We sought the pressure at which the density of NbW2CN2 (P3m1) reaches 11.359 g/cm³, within 0.020 g/cm³, using r2SCAN calculations in VASP. Within this study, runs can be made at 0, 2, 4 and 8 GPa and at no other setting.

Our initial setting of 0 GPa gives 11.033 g/cm³. At this stage the result was too low. It is known that pressure raises the density, so 4 GPa was chosen next, giving 11.207 g/cm³. The linear estimate from the last two runs is about 7.5 GPa. Choosing the nearest setting, 8 GPa, gives 11.372 g/cm³. Since this result is within the tolerance, no further runs were needed. In total, the search took three runs.